This section looks for the strain along [100] under uniaxial stress at which the band gap of Zn2GeSnN4 (Pc) comes to 1.10 eV (to within 0.01 eV). The calculations use LDA in SIESTA. The crystal structures had been relaxed beforehand with another method, PBEsol. A run may be requested at -2, -1, 0, +1 and +2 %, but not at any other setting.

A first calculation at 0 % yields 1.04 eV. This is below the target. With only one result, the direction is not yet known, so a second run at +1 % is needed. It yields 0.97 eV. From the last two runs, a linear estimate places the target near -0.9 %. The run at -1 %, the nearest available, yields 1.10 eV. That is close enough to the target to count, and the search ends here.